Screening crystals of space group Cm for a chosen effective hole mass

This search covers 15 crystals of space group Cm. The target is an effective hole mass of 1.199 mₑ, within 0.060 mₑ, and each candidate gets its own PBEsol run in VASP. Earlier calculations give the band gap of each candidate. They are listed below.

| candidate | band gap (eV) |
|---|---|
| Pb4TeSO10 | 1.3 |
| AlB3P2N2 | 0.7 |
| ZnCd7S8 | 1.1 |
| GaIn2B3N6 | 1.4 |
| Cd10Se9S | 0.5 |
| Li3AlGaInO6 | 3.3 |
| AlGa7As6P2 | 0.8 |
| Al2GaInSb2AsP | 0.5 |
| Cd5SeS4 | 0.8 |
| Al3Ga5As4P4 | 1.2 |
| YAl4Ga3N8 | 2.3 |
| ScGaB2N4 | 2.0 |
| AlGa3InAs4P | 0.5 |
| Mg2ZnCdSe2S2 | 0.5 |
| Al3GaIn2Sb2As4 | 0.5 |

We use a trend from earlier results for crystals of space group Cm: where the band gap is larger, the effective hole mass is mostly larger. For Mg2ZnCdSe2S2, the first candidate, the effective hole mass is 0.592 mₑ. Since the result is too low, the next candidate has a larger band gap: ZnCd7S8, at 1.1 eV, giving 0.325 mₑ. For ZnCd7S8, the value moved away from the target. The band gap does not explain everything, so we keep searching. Since the result is too low, the next candidate has a larger band gap: ScGaB2N4, at 2.0 eV, giving 1.199 mₑ. The result meets the target of 1.199 mₑ, so this is our crystal.